# Matching a required minimum direct gap within crystals with the cubic perovskite structure

Among 11 crystals with the cubic perovskite structure, the aim is a minimum direct gap of 3.5 eV (tolerance 0.2 eV). Candidates are calculated one by one using GLLB-SC in GPAW. The crystal structures were relaxed beforehand with r2SCAN.

For all candidates, the mean atomic mass is available beforehand:

```
candidate  mean atomic mass (u)
RbPbCl3                   79.80
CsSnI3                   126.46
CsPbI3                   144.16
SrSnO3                    50.87
CaTiO3                    27.19
CaSnO3                    41.36
CsHgF3                    78.10
KPbBr3                    97.20
SrZrO3                    45.37
CsGeI3                   117.25
CsPbCl3                   89.29
```

Prior data on crystals with the cubic perovskite structure link a higher mean atomic mass with a smaller minimum direct gap in most cases. This relation directs the search.

The first candidate is CsSnI3, with a minimum direct gap of 0.8 eV. Too low: the next candidate needs a lower mean atomic mass. RbPbCl3, at 79.80 u, yields 3.5 eV. With the target of 3.5 eV met, this crystal is the one sought, found after two runs.